Here's the question: at which pressure does the electronic permittivity of GeO2 (rutile) reach 4.184, to within 0.010? We answer it with PBEsol calculations in VASP. The runs available to us cover 0, 3, 6, 9 and 12 GPa, and nothing in between.

First we try 0 GPa, which gives 4.409. Look at where we started: an end of the range, and the value was already too high. Only one direction is left, so we go to 3 GPa, which gives 4.343. Drawing a straight line through these two points, the target falls at roughly 10.2 GPa. We go to 9 GPa, the closest setting we can use, and get 4.233. A linear estimate from the last two runs points to about 11.7 GPa. Taking the nearest available setting, 12 GPa, we get 4.187. Close enough to 4.184, and the search ends after four runs.